## Biaxial strain in the (100) plane as a control on the volume per atom of ScAlGa2O6 (P1)

For ScAlGa2O6 (P1), the goal is a volume per atom of 10.677 Å³ within 0.008 Å³, and the biaxial strain in the (100) plane that gives it is sought through PET-OMAD-S+D3(BJ) calculations in UPET 0.3.1. Only the settings 0, +0.5, +1 and +1.5 % were available for the runs.

Starting at 0 %, the calculation gives 10.569 Å³. So far the result is too low, and because stretching a crystal usually gives it more volume, the search moves to +0.5 %. There the calculation gives 10.624 Å³. Drawing a straight line through the last two results puts the target at about +0.98 %. Of the available settings, +1 % is nearest, and it gives 10.679 Å³. Here the target of 10.677 Å³ is met within the tolerance, after three runs in total.